Search for a target maximum zone-centre phonon frequency without LO shift among crystals of space group R3m

Among 10 crystals of space group R3m, a crystal with a maximum zone-centre phonon frequency without LO shift within 30 cm⁻¹ of 733 cm⁻¹ is sought. Each candidate is calculated in turn with LDA, using Quantum ESPRESSO. The table below gives the known mean atomic mass of every candidate.

\begin{tabular}{lr}
\hline
candidate & mean atomic mass (u) \\
\hline
RbKIBr & 82.84 \\
MgZnSe2 & 61.91 \\
CdHgAsI & 128.71 \\
Al2SbP & 51.67 \\
ScZnAlO4 & 28.76 \\
ZnSiN2 & 30.37 \\
NaYAsBr & 66.68 \\
NaAlSeS & 40.25 \\
B2PN & 16.65 \\
Be3CdSe3S & 51.05 \\
\hline
\end{tabular}

For crystals of space group R3m, earlier results indicate that the maximum zone-centre phonon frequency without LO shift is mostly lower where the mean atomic mass is higher. The choice of candidates follows this. The search begins with MgZnSe2. Its maximum zone-centre phonon frequency without LO shift is 304 cm⁻¹. The value is too low, so we turn to ScZnAlO4, whose mean atomic mass is lower at 28.76 u. Its result is 714 cm⁻¹. This crystal satisfies the tolerance and is the one looked for, and the search concludes after two runs.